## A search over pressure for a chosen volume per atom of HfTaNb2N4 (P2/m)

For HfTaNb2N4 (P2/m), the question was at which pressure its volume per atom would equal 10.23 Å³, to within 0.01 Å³. Runs with LDA in Quantum ESPRESSO were made to answer it. Only the settings 0, 2.5, 5 and 10 GPa were available for the runs.

A first run was made at 0 GPa and gave 10.51 Å³.

The value so far was too high. Since pressure lowers the volume per atom, the next run used 2.5 GPa, which gave 10.44 Å³.

A straight line through the last two runs reached the target at about 10.0 GPa. The nearest available setting was 10 GPa, which gave 10.23 Å³.

Since this fell within the tolerance, the search stopped after three runs.